Here the strain along [110] under uniaxial stress is varied until the volume per atom of ZnCu2SiTe4 (I-42m) lies within 0.010 Å³ of 26.591 Å³. Every run uses HSE06 and the program VASP. Runs are available at -3, -1.5, 0, +1.5 and +3 % only, so the answer must be sought among these settings.

The opening run is made at 0 %, and it returns 26.879 Å³. As the current value is too high and stretching a crystal usually gives it more volume, the search moves to -3 %. This gives 26.556 Å³. The target lies between the results at -3 % and 0 %, so the next run is at -1.5 %, between the two. It gives 26.591 Å³. That result is close enough to the target of 26.591 Å³, and the search ends after three runs.